To establish the biaxial strain in the (0001) plane at which the strain normal to the plane of Co3RuSi3Ge (R3) equaled 1.3 % to within 0.1 %, a series of PBEsol calculations was run in VASP. Only the settings -1.5, -0.75, +0.75 and +1.5 % were available for the calculations.

The first run, at -0.75 %, gave 0.6 %.
Because a crystal that is stretched in a plane usually gets thinner across it and the last result was too low, the search proceeded to -1.5 %. This run gave 1.3 %.
This met the target of 1.3 % within the tolerance, completing the search after two runs.